At which pressure does the density of Y2GaIn2As (Amm2) come to 6.576 g/cm³, within 0.008 g/cm³? I settle this with PBE calculations in VASP. My calculations are restricted to the settings 0, 0.5, 1 and 1.5 GPa, so I cannot evaluate any value in between.

My first calculation is at 0 GPa, with a result of 6.478 g/cm³. The result so far is too low. Since pressure raises the density, I move to 0.5 GPa, which gives 6.530 g/cm³. A straight line through the last two runs reaches the target at about 0.94 GPa. The nearest available setting is 1 GPa, which gives 6.581 g/cm³. That meets the target of 6.576 g/cm³ within the tolerance, and the search ends after three runs.